## Search among crystals that contain indium for a target maximum zone-centre phonon frequency without LO shift

This section searches 15 crystals that contain indium for a maximum zone-centre phonon frequency without LO shift of 719.3 cm⁻¹ ± 20.0 cm⁻¹. Calculations use PBEsol in VASP 6.6.1, one candidate at a time.

The table lists the bulk modulus of every candidate, taken from earlier calculations.

| candidate | structure | bulk modulus (GPa) |
|---|---|---|
| InTlTe2 | I4/mcm | 26.90 |
| AlIn2Sb3 | P3m1 | 46.19 |
| GaIn2SbAs2 | Cm | 53.78 |
| YIn | CsCl type | 63.83 |
| ZnIn2SnO6 | R3 | 159.15 |
| InCu4Pd | F-43m | 150.67 |
| MgAlInO4 | R3m | 167.17 |
| YGa2InN4 | P2/m | 158.37 |
| Hf3InN4 | Pm-3m | 241.78 |
| AlGaIn2Sb4 | Cm | 46.07 |
| NaSrIn3P4 | P-43m | 48.75 |
| In4AsN3 | P-43m | 103.74 |
| ScAl2InN4 | R-3m | 223.68 |
| AlInAs2 | R3m | 63.01 |
| Ga3In3AsP5 | P3m1 | 71.32 |

Trend used for selection, valid for crystals that contain indium: a higher bulk modulus usually goes with a higher maximum zone-centre phonon frequency without LO shift, according to earlier results. For ZnIn2SnO6, the first candidate, the calculation gives 608.1 cm⁻¹. The value is too low. ScAl2InN4, whose bulk modulus is higher at 223.68 GPa, is calculated next and gives 718.9 cm⁻¹. This is the crystal being searched for, and the search ends.